Calculations with SevenNet-l3i5+D3(BJ), carried out in SevenNet 0.13.0, were used to determine the strain along [100] under uniaxial stress at which the volume per atom of LaHfNO2 (I2_12_12_1) equals 13.733 Å³ within 0.007 Å³. Results exist for the settings -1, -0.5, 0, +0.5 and +1 % only. Intermediate settings were not computed.

A first calculation at 0 % gives 13.806 Å³.

As stretching a crystal usually gives it more volume, and the value obtained so far was too high, the search continued with -1 %. The result was 13.732 Å³. This value lies within the tolerance of the target, and the search stops after two runs.